### Screening films that contain aluminium for a prescribed band gap

The aim is to find, among 9 films that contain aluminium, a crystal whose band gap is 1.67 eV within 0.07 eV. Each candidate is calculated in turn with PBEsol in GPAW 26.7.0. Previous calculations give the mean nearest-neighbour distance of all candidates. They are shown in the following table.

| candidate | crystal structure | film | mean nearest-neighbour distance (Å) |
|---|---|---|---|
| Al6GaAg(111) | – | 9 Å, Ga at the surface | 2.8159 |
| AlCuAg2(100) | I-4m2 | 5.7 Å | 2.7002 |
| Al2O3(0001) | R-3c | 13.0 Å | 1.8243 |
| AlNO4(001) | P2_1 | 7.9 Å | 1.3923 |
| GaAlAs2(11-20) | R3m | 4.0 Å | 2.4055 |
| AlBSbN(11-20) | P3m1 | 3.4 Å | 1.7166 |
| BaAl4(100) | I4/mmm | 9.0 Å | 2.8353 |
| CaAl2Si2(11-20) | P-3m1 | 4.1 Å | 2.5621 |
| Al2Cu(110) | antifluorite | 4.1 Å | 2.4642 |

Earlier results are available for films that contain aluminium. They show that the band gap mostly falls as the mean nearest-neighbour distance rises, so a larger mean nearest-neighbour distance points to a smaller band gap. This guides the selection.

1. For Al2Cu(110), the first candidate, the band gap is 0.00 eV.
2. This result is too low, so the next candidate should have a smaller mean nearest-neighbour distance. It is AlBSbN(11-20), with a mean nearest-neighbour distance of 1.7166 Å, and gives 1.71 eV.

This value is within the tolerance. The search ends with this crystal, after two runs.